### Finding the biaxial strain in its plane that gives Sb2S3 (single layer) a chosen band gap

Runs in VASP with PBEsol are used to find the biaxial strain in its plane at which the band gap of Sb2S3 (single layer) comes to 0.58 eV, to within 0.01 eV. Calculations are limited to -1, -0.5, 0, +0.5 and +1 %.

A first run is made at 0 %. It gives 0.63 eV. Too high. The direction is not yet known, so a second run is made at −0.5 %. It gives 0.68 eV. A straight line through the last two runs reaches the target at about +0.50 %. The nearest available setting, +0.5 %, gives 0.58 eV. This lies close enough to the target of 0.58 eV, and the search stops after three runs.